I wanted to find the biaxial strain in the (110) plane at which Ba2ZrTiO6 (P4mm) had a volume per atom of 14.69 Å³, to within 0.06 Å³, and ran PBE calculations in VASP 6.6.1 to find it. Runs were possible at -1.5, 0, +1.5 and +3 % and at no other settings.

Starting at +3 %, I got 14.81 Å³. The result so far was too high, and stretching a crystal usually gives it more volume. That pointed to +1.5 % as the next setting, which gave 14.50 Å³. The target of 14.69 Å³ could not be reached with the available settings. It sat between the results for the adjacent settings +1.5 % and +3 %, neither of which was within the tolerance. +3 % was the closer one, at 14.81 Å³, and linear interpolation suggested about +2.4 %.